What strain along [001] under uniaxial stress gives AlGa3SbAs3 (Cm) a mean nearest-neighbour distance of 2.512 Å, within 0.001 Å? PET-OMat-S calculations in UPET provide the answer. Calculations are available only at -1.6, -0.8, 0, +0.8 and +1.6 %.

At +1.6 %, the first run gives 2.514 Å. So far the result is too high, and stretching a crystal usually moves its atoms apart. The search therefore continues with 0 %, giving 2.508 Å.

The last two runs, joined by a straight line, point to about +1.07 %. At +0.8 %, the nearest available setting, the value is 2.511 Å. The result is within the tolerance, and no further run is needed.